This section looks for a formation energy of -0.73 eV/atom among 10 crystals that contain lutetium, with a tolerance of 0.10 eV/atom. Calculations use PBE in VASP and are done one by one. Earlier calculations provide the mean nearest-neighbour distance for all candidates. They are listed here.

| candidate | structure | mean nearest-neighbour distance (Å) |
|---|---|---|
| LuSc6AlN8 | Pmm2 | 2.2227 |
| LuMnIn2Ni4 | R-3m | 2.6065 |
| Rb2LaLuS4 | C2/m | 2.9050 |
| LuInAu2 | Heusler | 3.0024 |
| LaLu2AlO6 | P3m1 | 2.1465 |
| La3LuO6 | Cm | 2.3011 |
| LuYSc2O6 | P4/mmm | 2.1650 |
| LuFePt | Imma | 2.7043 |
| LuN | P4/nmm | 2.2351 |
| ErLu | WC type | 3.4976 |

For crystals that contain lutetium, a larger mean nearest-neighbour distance mostly goes with a higher formation energy. The choice of candidate follows this.

We start with LuYSc2O6, which gives -3.00 eV/atom. This is too low. A crystal with a larger mean nearest-neighbour distance is next: LuInAu2, with 3.0024 Å. It gives -0.66 eV/atom. This crystal matches the target. No further candidates are needed.